Using PBEsol in VASP 6.6.1, we searched for the biaxial strain in its plane at which the film height of HfSn3Se8 (single layer) came to 3.230 Å, within 0.007 Å. Because runs were possible at -2, -1, 0, +1 and +2 % only, the search was restricted to this set of settings.

A first run was made at 0 %. It gave 3.216 Å. The value was below the target. Since one run could not show the direction, a second run was made at +2 %, which gave 3.161 Å.

The direction was wrong. A run on the other side, at −2 %, gave 3.307 Å. The results at −2 % and 0 % were on either side of the target, so a run was made at −1 % in between. It gave 3.253 Å. The search ended without a suitable setting. The target of 3.230 Å lay between the results for −1 % and 0 %, which are neighbouring settings, but neither result was within the tolerance. The closer one was 0 %, with 3.216 Å, and a straight line between the two results reached the target at about −0.4 %.